Co3NiSi8 (Cmmm): steering its density with the strain along [100] under uniaxial stress

Which strain along [100] under uniaxial stress brings the density of Co3NiSi8 (Cmmm) to 5.019 g/cm³, give or take 0.008 g/cm³? Runs with PET-MAD-S 1.6 in UPET settle it. The available runs cover 0, +1.5, +3 and +4.5 % and nothing in between.

A first run at 0 % returns 5.076 g/cm³. So far the result is too high, and stretching a crystal usually lowers its density. That points the search toward +3 %, where the value becomes 4.998 g/cm³. Treating the change between the last two runs as linear, we expect the target near +2.2 %. The run at +1.5 %, the nearest available, gives 5.038 g/cm³. No setting reaches the target of 5.019 g/cm³. It lies between the results for the neighbouring settings +1.5 % and +3 %, but neither is within the tolerance. The closer of the two is +1.5 %, with 5.038 g/cm³, and a straight line between the two results meets the target at about +2.2 %.